I sought the biaxial strain in the (001) plane at which the density of Bi4AsBrO4 (C2/m) comes to 9.07 g/cm³ with a tolerance of 0.02 g/cm³, running PBE calculations in VASP at several settings. The available data are limited to the settings -3, -2, -1 and 0 %.

A first calculation at 0 % yields 8.72 g/cm³. The value so far is too low. Since stretching a crystal usually lowers its density, I move to -1 %, which gives 8.83 g/cm³. A linear estimate from the last two results places the target near -3.2 %. I therefore ran at -3 %, the closest setting available, which gives 9.07 g/cm³. The result falls within the tolerance, and three runs were enough to reach it.